## Which biaxial strain in the (110) plane gives MgF2 (rutile) the mean nearest-neighbour distance we want?

I want the mean nearest-neighbour distance of MgF2 (rutile) to come to 1.9872 Å, within 0.0010 Å, and I search for the biaxial strain in the (110) plane that achieves this with TM calculations in VASP. Keep in mind that the calculations cover just 0, +1, +2 and +3 %. Values in between were not computed.

At 0 %, the first result is 1.9705 Å. With the value too low, I look at what we know: stretching a crystal usually moves its atoms apart. This points me to +2 %, and that run gives 1.9875 Å. This meets the target of 1.9872 Å within the tolerance, and the search stops.